### Pressure and the lattice parameter b of RuO4 (C2/c)

This entry tracks a search over pressure for RuO4 (C2/c). The target is a lattice parameter b of 4.0264 Å within 0.0100 Å, and each run uses r2SCAN+D3(BJ) in VASP. Of all possible settings, only 0, 2, 4 and 6 GPa can be used in a run.

Starting point 0 GPa yields 4.3072 Å. With the value too high and the fact that pressure usually shortens the lattice parameters, 4 GPa is the next setting to run. It yields 4.0868 Å. Fitting a straight line to the last pair of runs points to about 5.1 GPa. At 6 GPa, the nearest setting on offer, the result is 4.0250 Å. Close enough to 4.0264 Å. Done after three runs.